In this section I try to find which of 10 crystals of space group R3m that contain tin has an estimated Vickers hardness of 5.0 GPa to within 0.1 GPa, calculating the estimated Vickers hardness of one candidate after another with GFN1-xTB in tblite.

The table below gives the bulk modulus for each candidate, taken from earlier calculations.

| candidate | bulk modulus (GPa) |
|---|---|
| Si7GeSn2 | 70.9 |
| Si3Ge4Sn3 | 64.2 |
| Si3Sn7 | 60.8 |
| Si4Ge5Sn | 71.7 |
| Si6SnC | 97.8 |
| Ge5Sn2C | 70.9 |
| Si9GeSn6 | 59.5 |
| Si9Sn | 78.5 |
| Ge4Sn | 66.1 |
| Si2Ge2Sn | 68.1 |

Earlier results for crystals of space group R3m that contain tin show that those with a higher bulk modulus mostly also have a higher estimated Vickers hardness, and this trend was used to guide the choice of candidates.

The search begins with Si7GeSn2, for which the calculation gives 4.4 GPa.

This is too low, so the next candidate should have a higher bulk modulus: Si9Sn, with a bulk modulus of 78.5 GPa, which gives 5.9 GPa.

According to a straight line through the last two results, a bulk modulus of about 73.9 GPa should meet the target. The closest of the remaining crystals is Si4Ge5Sn, with 71.7 GPa, which gives 5.0 GPa.

That is within the tolerance, which identifies this crystal as the one being searched for.